### Ta2NbSi6 (C222): setting the density through the choice of biaxial strain in the (001) plane

Which biaxial strain in the (001) plane brings the density of Ta2NbSi6 (C222) to 7.630 g/cm³, within 0.020 g/cm³? Calculations with PBE in VASP can answer this. Runs are possible at 0, +0.8, +1.6 and +2.4 % and at no other settings.

At +2.4 %, the calculation gives 7.529 g/cm³.

At this point the result is too low. It is known that stretching a crystal usually lowers its density, so the search moves to +0.8 %. This gives 7.730 g/cm³.

A straight line through the last two runs reaches the target at about +1.60 %. The nearest available setting is +1.6 %, which gave 7.629 g/cm³.

This agrees with 7.630 g/cm³ within the tolerance, so no further runs are needed.